This search uses PBEsol in GPAW to find out at which biaxial strain in the (001) plane the in-plane stress of Rb2K3Cl5 (C2/m) comes to −0.77 GPa, within 0.07 GPa. The available settings are limited to -2, -1, +1 and +2 %.

First up is +1 %, giving 0.34 GPa. The current value is too high. It is known that more stretching needs more tensile stress, so −1 % is the sensible next setting. It gives −0.36 GPa. Drawing a straight line through the last two results puts the target near −2.2 %. We run the nearest available setting, −2 %, and get −0.73 GPa. Close enough to −0.77 GPa, so no further runs are needed.

The table that follows gathers the runs described above, listed in the order they were made.

```
strain (%)  in-plane stress (GPa)
1                            0.34
−1                          −0.36
−2                          −0.73
```